Adjusting the share of Te replaced by Se to reach a target lattice parameter c in MgTe (wurtzite)

The task was to determine the share of Te replaced by Se that brings the lattice parameter c of MgTe (wurtzite) to 7.4722 Å within 0.0200 Å. I used MACE-MPA-0 in MACE for this. The calculations can only be carried out at 0, 16.7, 66.7, 83.3 and 100 %, so the answer is limited to these settings.

The starting point was 0 %, where the result was 7.5129 Å.

With the extreme setting of the first run giving too high a result, every remaining candidate lay on a single side of it. Of these, 66.7 % was tried next, and the calculation returned 7.0767 Å.

As the runs at 0 % and 66.7 % lie on either side of the target, the next run was at 16.7 %, between them, giving 7.4062 Å.

No setting meets the requirement. The target of 7.4722 Å lies between the results for 0 % and 16.7 %, which are neighbouring settings, but neither result is within the tolerance. The closer of the two is 0 %, with 7.5129 Å. A straight line between the two results reaches 7.4722 Å at about 6 %.